The aim is to identify, among 10 crystals of space group Pnma, a crystal with a minimum direct gap within 0.20 eV of 1.28 eV. The minimum direct gap is obtained with PBE0@PBE in GPAW for a single candidate at a time. These calculations start from structures that had been relaxed with PBEsol.

The candidates, together with their known mean atomic mass, are as follows:

| candidate | mean atomic mass (u) |
|---|---|
| Sr2Si | 68 |
| Ba2SnO4 | 65 |
| LiHgPO4 | 43 |
| Sr2Ge | 83 |
| Sr2Sn | 98 |
| BaCl2 | 69 |
| LiClO3 | 18 |
| CsClO3 | 43 |
| CaH2 | 14 |
| SrMgO2 | 36 |

Among crystals of space group Pnma, a higher mean atomic mass has generally gone together with a smaller minimum direct gap in earlier results, and the search makes use of this.

For Sr2Sn, the first candidate, the calculation yields 0.90 eV.

The value lies below the target. The search therefore turns to Sr2Ge, whose mean atomic mass of 83 u is lower, and obtains 1.40 eV.

Since this result is within the tolerance, the crystal in question is the one looked for.